Among 14 silicon-doped crystals, I looked for one with a substitution energy of 3.820 eV (within 0.200 eV), calculating the candidates one after another with PBEsol in the unnamed plane-wave code.

The candidates and their changes in volume per atom, as obtained in earlier calculations, are as follows:

| candidate | crystal structure | defect | change in volume (%) |
|---|---|---|---|
| AlGa10InAs2P10 | P1 | Si-doped, cell of 24 atoms | 0.563 |
| AlGa5As3P3 | Cm | Si-doped, cell of 36 atoms | −0.212 |
| Pd2Ge | P-62m | Si-doped, cell of 27 atoms | −0.381 |
| ThRu2Ge2 | I4/mmm | Si-doped, cell of 25 atoms | −0.545 |
| AlPt | P2_13 | Si-doped, cell of 32 atoms | −0.234 |
| ZnAg2GeTe4 | I-4 | Si-doped, cell of 32 atoms | −0.596 |
| Na4HgP2 | R-3m | Si-doped, cell of 28 atoms | 1.204 |
| CdTe | wurtzite | Si-doped, cell of 36 atoms | −1.594 |
| Ca2NCl | R-3m | Si-doped, cell of 28 atoms | 5.721 |
| Ga2SbAs | R3m | Si-doped, cell of 28 atoms | −0.680 |
| Ta2GaC | P6_3/mmc | Si-doped, cell of 32 atoms | 3.078 |
| Sc4Al2GaInN8 | P2/m | Si-doped, cell of 32 atoms | 0.544 |
| Al2CuRu | P4/mmm | Si-doped, cell of 32 atoms | −0.523 |
| ZnCu2GeS4 | I-42m | Si-doped, cell of 40 atoms | −0.692 |

For silicon-doped crystals, earlier results show that the substitution energy is mostly higher where the change in volume per atom is larger, so the search follows that trend.

First up is Si-doped Ga2SbAs, with a result of 0.884 eV. That is too low, so the next candidate should have a change in volume per atom that is larger: Si-doped Ta2GaC, with 3.078 %. It gives 3.925 eV. This is the one we were after, which ends the search after two runs.